### Finding the biaxial strain in the (0001) plane that gives Zn3CdS4 (P3m1) a chosen mean nearest-neighbour distance

For Zn3CdS4 (P3m1), the question is which biaxial strain in the (0001) plane gives a mean nearest-neighbour distance of 2.3339 Å within 0.0008 Å. It is answered with PET-OMAD-S calculations, run in UPET 0.3.1. The choice is limited to -1, 0, +1 and +2 %, since these are the only settings at which runs can be made.

The first run, at 0 %, gives 2.3393 Å.

Here the value is too high, and stretching a crystal usually moves its atoms apart. This points to −1 % as the next setting, which yields 2.3338 Å.

The result lies within the tolerance, and the search stops here.

By interpolation between the runs, the setting for exactly 2.3339 Å is about −0.98 %.